Finding a crystal with a chosen density of states near the Fermi level among crystals that contain ruthenium

Among 12 crystals that contain ruthenium, we want the one that reaches a density of states near the Fermi level of 0.37 states/eV per atom, within 0.03 states/eV per atom. We compute the density of states near the Fermi level with PBE in VASP 6.6.1, one crystal after another. We start with what we have, the mean atomic mass of every candidate:

```
candidate           mean atomic mass (u)
Cu2Ru2SbAs (P4mm)                     88
Ni3Ru3P4 (Pmm2)                       60
Sr2HfRuO6 (I4/m)                      55
BaSrRu2O6 (P4/mmm)                    52
TiRuC (P-62m)                         54
Ru3Si (Fm-3m)                         83
NiRu5 (P-6m2)                         94
Ca2TiRuO6 (I4/m)                      33
RuMo (R-3m)                           99
NiRu2Si6 (Immm)                       48
LaYRu4Sb4 (C2/m)                     112
LaRu2As2 (I4/mmm)                     98
```

Earlier results for crystals that contain ruthenium show that those with a higher mean atomic mass mostly have a higher density of states near the Fermi level. We use that to pick which candidate to try.

We try Ru3Si first and find 1.31 states/eV per atom.

The result is above the target, so we go for a lower mean atomic mass. With Ca2TiRuO6, at 33 u, we get 0.25 states/eV per atom.

If we draw a straight line through the last two points, the target sits near a mean atomic mass of 39 u. The closest remaining candidate is NiRu2Si6, at 48 u, and it gives 0.36 states/eV per atom.

This crystal fits 0.37 states/eV per atom, and the search ends here after three runs.